Here we look for a crystal with a density of 4.8 g/cm³, within 0.3 g/cm³, among 10 crystals of three elements. One candidate at a time is calculated with r2SCAN+rVV10 using VASP 6.6.1.

As a starting point, the known mean atomic mass of every candidate is listed in the table below.

```
candidate         structure  mean atomic mass (u)
ZrMoSe4               P-6m2                  83.8
GeSb4Te4              P-3m1                 118.9
MnFe2Co                P3m1                  56.4
FeBiTe3    cubic perovskite                 129.5
GeSeS                    Pm                  61.2
TaNbMo                 P3m1                 123.3
CaGa2C2                P2/m                  40.7
ZrMoS4                P-6m2                  52.6
W2SiC                  R-3m                 101.9
TiNb2Si2             P4/mbm                  58.0
```

Earlier results for crystals of three elements show that those with a higher mean atomic mass mostly have a higher density. We can use this to guide the choice.

1. As a first try, FeBiTe3 gives 7.8 g/cm³.
2. That is too high, so next is a crystal with a lower mean atomic mass: W2SiC, at 101.9 u. It gives 13.5 g/cm³.
3. The result for W2SiC moved away from the target, against the rule of thumb. So mean atomic mass is not all that counts, and the search continues. Because the result is too high, we choose CaGa2C2, whose mean atomic mass of 40.7 u is lower. Its result is 4.6 g/cm³.

Here we have found the crystal we wanted, after three runs.